Among 10 crystals of three elements, one with a band gap of 0.4 eV within 0.1 eV is sought. The calculations use LDA in SIESTA, one candidate at a time. These results rest on structures relaxed earlier with PBE. Known values of mean atomic mass for the candidates are collected below.

| candidate | structure | mean atomic mass (u) |
|---|---|---|
| Zr2TiO6 | P-3m1 | 36.26 |
| BaIn4Si3 | P4/mmm | 85.11 |
| FePd3B2 | Fmm2 | 66.12 |
| AlCoNi | Cm | 48.20 |
| ZrGeO4 | P-4m2 | 37.98 |
| Al3AsN2 | Cmc2_1 | 30.65 |
| ZrHfN | Pmn2_1 | 94.57 |
| TiBrCl | P4/nmm | 54.41 |
| SiGe5N8 | F-43m | 35.95 |
| SrMoO4 | I4_1/a | 41.26 |

Guiding the choice is a rule from earlier results for crystals of three elements: as mean atomic mass rises, band gap mostly falls.

Starting with Zr2TiO6, the calculation gives 1.8 eV. Since the result is above the target, FePd3B2 is chosen next for its higher mean atomic mass of 66.12 u. Its result is 0.0 eV. Next, TiBrCl is chosen, since its mean atomic mass of 54.41 u lies nearest to the 59.48 u given by a straight line through the last two results. It gives 0.5 eV. With this result the crystal that was looked for has been found.